This study searches for the strain along [001] under uniaxial stress that brings the volume per atom of InBSb2 (P-4m2) to 25.83 Å³, to within 0.02 Å³, using r2SCAN calculations in VASP. Only the settings -1.5, 0, +1.5 and +3 % were available for the runs.

Starting from 0 %, the first result is 25.96 Å³. At this point the result is too high. It is known that stretching a crystal usually gives it more volume. This points the search toward -1.5 %, where the value is 25.83 Å³. That value is close enough to the target of 25.83 Å³, and no further runs are needed.